# Candidates with a given maximum zone-centre phonon frequency without LO shift from crystals of space group P-62m

Using SevenNet-l3i5 in SevenNet 0.13.0, the maximum zone-centre phonon frequency without LO shift is calculated candidate by candidate until one of the 14 crystals of space group P-62m comes within 20.00 cm⁻¹ of 376.61 cm⁻¹. From earlier calculations, the candidates have the following values of the volume per atom.

| candidate | volume per atom (Å³) |
|---|---|
| GaHg2 | 24.90 |
| KNa2Te3 | 36.92 |
| Mg4AsBr5 | 29.62 |
| Zr3Al3PdIr2 | 17.64 |
| Ta6Si2B | 15.71 |
| ZrHfW2Si2 | 16.70 |
| Mg4AsI5 | 35.90 |
| CuRhP | 12.67 |
| FeCuP | 11.89 |
| Mg4AsCl5 | 25.62 |
| TiReSi | 14.49 |
| Zr3Al3PdRh2 | 17.61 |
| PdIrGe | 15.43 |
| Mo4P2C | 13.30 |

Guided by earlier results for crystals of space group P-62m, the search assumes that a larger volume per atom mostly means a lower maximum zone-centre phonon frequency without LO shift.

1. Starting with PdIrGe, the calculation gives 267.78 cm⁻¹.
2. With the result too low, FeCuP follows, having a smaller volume per atom of 11.89 Å³. It gives 448.24 cm⁻¹.
3. A straight line through the last two results puts the target at a volume per atom of about 13.30 Å³. Of the remaining candidates, Mo4P2C comes nearest (13.30 Å³), and it gives 523.09 cm⁻¹.
4. This does not fit the rule of thumb: the result for Mo4P2C is further from the target, showing that volume per atom alone does not settle it. The search continues. With the result too high, TiReSi follows, having a larger volume per atom of 14.49 Å³. It gives 371.79 cm⁻¹.

Here the search is complete. This is the crystal that matches 376.61 cm⁻¹.